Selecting one of the crystals that contain silicon by its density of states at the Fermi level

Goal: a density of states at the Fermi level of 0.39 states/eV per atom, within 0.01 states/eV per atom. Candidates: 9 crystals that contain silicon. Method: LDA in GPAW 26.7.0, one candidate per run. The atomic positions and cells were first relaxed with PBE. Known in advance: the mean atomic mass of each candidate. Here it is:

```
candidate	mean atomic mass (u)
NbSiC2 (P-4m2)	36.3
SiSnPbC (P3m1)	91.5
Ta2NbSi6 (C222)	69.3
SiGe2Pb (P3m1)	95.1
NbSiSnC (P3m1)	62.9
TaSiC2 (P-4m2)	58.3
WSiC2 (P-4m2)	59.0
HfSiSnC (P3m1)	84.3
ZrSiSnC (P3m1)	62.5
```

Earlier results for crystals that contain silicon show that a higher mean atomic mass mostly goes with a lower density of states at the Fermi level. This guides the choice. First candidate: WSiC2. Result: 0.68 states/eV per atom. Too high. We move to a higher mean atomic mass and pick SiSnPbC, whose mean atomic mass is 91.5 u. This gives 0.32 states/eV per atom. From a straight line through the two most recent points, a mean atomic mass of about 85.2 u is expected to meet the target. Among those left, HfSiSnC (84.3 u) is nearest, and its result is 0.58 states/eV per atom. The search ends here without a match. The results so far and the search rule place the wanted mean atomic mass between 84.3 u and 91.5 u. No untried candidate falls in that range. The closest result is that of SiSnPbC, at 0.32 states/eV per atom.